# Finding a target elastic constant C33 among crystals that contain titanium

Among 11 crystals that contain titanium, we looked for one with an elastic constant C33 of 344.0 GPa, within 7.0 GPa. The elastic constant C33 was calculated with PET-OMat-S in UPET, candidate by candidate. The table shows the volume per atom of the candidates, as found in earlier calculations.

```
candidate,structure,volume per atom (Å³)
TiCdCu2Te4,I-42m,29.55
TiNbAl2,I4/mmm,16.50
TiMoGe,P-62m,15.90
TiNbO4,I4_1md,11.55
TiAlWMo,P4mm,15.89
TiVO4,I-4m2,11.61
Ti2VCN2,P3m1,9.48
Ti6AlBSb,P-6,16.27
TiFe3,P4/mmm,12.15
Ti2Al9Ni2Cu2,P3m1,15.66
Ti3V3Tl2C2,P-4m2,14.51
```

The choice followed earlier results for crystals that contain titanium. In these, the elastic constant C33 was mostly lower where the volume per atom was larger. A first calculation on TiVO4 gave an elastic constant C33 of 188.7 GPa. That was too low. So a crystal with a smaller volume per atom came next: Ti2VCN2, with 9.48 Å³. It gave 440.0 GPa. We drew a straight line through the last two results. It reached the target at a volume per atom of about 10.29 Å³. The closest remaining candidate was TiNbO4 (11.55 Å³). It gave 343.6 GPa. This was the one. It met the target of 344.0 GPa, and the search ended after three runs.